The aim was to identify which of 11 crystals of three elements had a longitudinal speed of sound of 3.085 km/s within 0.200 km/s. Candidates were calculated one after the other with MACE-MPA-0 in MACE. The table below gives the known mean atomic mass of each candidate.

```
candidate,mean atomic mass (u)
TaNb5N6 (P-6),60.79
PrMgCd2 (Heusler),97.51
HfMoP2 (P-3m1),84.10
AlSbP2 (Cm),52.67
AlInBi2 (R-3m),139.94
In3Te2S (I4/mmm),105.29
InCuSe2 (Amm2),84.08
NbCoRu2 (P4/mmm),88.49
NiRuMo (C2/m),85.24
ZrMnO3 (R3c),38.83
Co3Ni3Pt2 (C2/m),92.88
```

Previous results on crystals of three elements showed the mean atomic mass and the longitudinal speed of sound mostly moving in opposite directions, those with a higher mean atomic mass having a lower longitudinal speed of sound. This guided the search.

The first candidate was ZrMnO3, with a calculated longitudinal speed of sound of 6.955 km/s.

As the result was too high, In3Te2S followed, with a higher mean atomic mass of 105.29 u. It gave 3.039 km/s.

The calculation for In3Te2S gave 3.039 km/s, which met the target of 3.085 km/s. In total, two runs were needed.